### Finding the share of In replaced by Ga for a target in-plane Young's modulus in In6Te2Se3S (single layer)

We look for the share of In replaced by Ga at which In6Te2Se3S (single layer) has an in-plane Young's modulus of 48 N/m. A deviation of up to 1 N/m is accepted. The calculations use PBEsol in the unnamed plane-wave code. Runs can be carried out at 0, 16.7, 66.7, 83.3 and 100 % and at no other settings.

We begin with a run at 100 %. This gives 68 N/m.

With the starting setting at the edge of what is available and its result above the target, the search can only proceed in one direction. It moves to 66.7 %, where the calculation returns 60 N/m.

A straight line through the two latest runs suggests about 17 %. The run is made at 16.7 %, the closest available setting. It gives 51 N/m.

The last two runs define a straight line. That line meets the target at about 0 %. The next run is at the nearest available setting, 0 %, and gives 48 N/m.

This meets the target. At 0 %, the value is 48 N/m.

The following table collects every run described so far. The rows follow the order of the calculations.

```
share replaced (%)  in-plane Young's modulus (N/m)
100                                             68
66.7                                            60
16.7                                            51
0                                               48
```